This section follows a search for the share of Bi replaced by Sb that gives AlBiO3 (R3c) a gap between filled and empty levels of 2.675 eV, within 0.002 eV, the gap between filled and empty levels being calculated with PBEsol in the unnamed plane-wave code. Runs are possible at no settings other than 0, 7.14, 12.5 and 25 %, so the question can be answered only to within the spacing of this set.

Starting at 0 %, one obtains 2.814 eV. The search began at an end of the available settings, where the result proved too high. With every remaining option on the opposite side, the natural next step was 12.5 %, and it produced 2.678 eV. The direction was right but the step too small, so the next run is made further on, at 25 %, and gives 2.674 eV. The result falls within the tolerance of the target, and the search is complete after three runs. The setting that gives exactly 2.675 eV lies, by interpolation between the runs, at about 21.88 %.

A complete record of the runs, listed in the order of their execution, is given in the table below.

| share replaced (%) | gap between filled and empty levels (eV) |
|---|---|
| 0 | 2.814 |
| 12.5 | 2.678 |
| 25 | 2.674 |